The aim of this part was to find the biaxial strain in the (001) plane at which the volume per atom of Sr3Ti2SnO9 (P4/mmm) reached 13.7 Å³, within 0.1 Å³. To answer this, calculations were run with SevenNet-l3i5 in SevenNet. The only settings at which runs could be carried out were 0, +1.5, +3 and +4.5 %.

The first setting tried was 0 %, and the result was 12.8 Å³. At this point the value was too low. From physics, stretching a crystal usually gives it more volume. Following this, +3 % was run next and gave 13.4 Å³. A linear estimate from the last two runs put the target at about +4.5 %. The closest setting available was +4.5 %, and the run there gave 13.7 Å³. This result was close enough to the target of 13.7 Å³, and the search was stopped after three runs.